### Finding the biaxial strain in the (001) plane that gives LiZnP (half-Heusler) a chosen minimum optical phonon frequency

The task is to find the biaxial strain in the (001) plane at which LiZnP (half-Heusler) has a minimum optical phonon frequency of 222.35 cm⁻¹. A result within 1.00 cm⁻¹ counts. We use PBE in Quantum ESPRESSO. We can only run the calculation at a fixed set of settings. These are -2, -1, 0, +1 and +2 %.

Our starting point is 0 %. There the value is 225.58 cm⁻¹. That is too high. One run does not tell us which way to go. So we make a second run, at +2 %. It gives 210.93 cm⁻¹. Now the target is bracketed. It falls between the values at 0 % and +2 %. We run at +1 %, in between. The result is 218.61 cm⁻¹. Here we must stop. The results for 0 % and +1 % bracket the target of 222.35 cm⁻¹. Yet both miss the tolerance, and there is no setting between them. We report 0 % as the closest, with 225.58 cm⁻¹. Linear interpolation puts the target near +0.5 %.